This search goes through 14 crystals of space group P3m1, calculating the effective hole mass of each in turn with PBEsol+D3 in GPAW, until one reaches 0.170 mₑ within 0.020 mₑ. The band gap of each candidate is known from earlier calculations, as listed below.

| candidate | band gap (eV) |
|---|---|
| ZnCdSe2 | 0.742 |
| Al2GaAs2P | 1.200 |
| Al4Se3S | 0.974 |
| ZnCdTe2 | 0.842 |
| AlGa3P4 | 1.353 |
| Ga3InSe4 | 0.516 |
| Ga3AsP2 | 1.218 |
| CdZnS2 | 1.390 |
| Ga4SeS3 | 1.218 |
| Al3AsP2 | 1.189 |
| Ga3AlAs4 | 0.664 |
| Al5GaN6 | 3.393 |
| Al3SbAs2 | 0.662 |
| Ga3AlN4 | 2.233 |

Earlier results for crystals of space group P3m1 show that those with a larger band gap mostly have a larger effective hole mass. This guides the choice. First up: CdZnS2, with an effective hole mass of 0.394 mₑ. Since the result exceeds the target, Ga3InSe4 follows, with a smaller band gap of 0.516 eV, and yields 0.154 mₑ. That matches the target of 0.170 mₑ, so this is the crystal the search was looking for. Total: two runs.